Suppose we need a crystal with a formation energy of −2.666 eV/atom, within 0.100 eV/atom, from a set of 13 crystals that contain tungsten. Calculations with PBEsol in VASP are done for one candidate after another.

Earlier calculations give the mean nearest-neighbour distance for every candidate, as listed in the following table.

```
candidate	structure	mean nearest-neighbour distance (Å)
WS2	P4_2/mnm	2.356
Nb2WMoO8	Pmmm	1.990
CoNi2W	Pmmm	2.429
Hf2WCN2	P3m1	2.215
TaNbW2Si8	P-1	2.630
KLiWCl6	F-43m	2.577
Hf2WMoO10	Cm	1.884
Zr4TaNbW2C8	P-1	2.228
TaAl6W	C2/m	2.687
VW3Si6Ge2	Cm	2.587
HfWO4	Pnc2	2.002
VWSi4	C2/m	2.556
Ta3WMo2N6	P3	2.050
```

Earlier results help here. Among crystals that contain tungsten, those whose mean nearest-neighbour distance is larger mostly have a formation energy that is higher, and this guides the choice. A first calculation for VW3Si6Ge2 yields a formation energy of −0.364 eV/atom. Since the result is too high, we move to Hf2WMoO10, whose mean nearest-neighbour distance of 1.884 Å is smaller. Its result is −2.647 eV/atom. Hf2WMoO10 meets the target with −2.647 eV/atom, after two runs in total.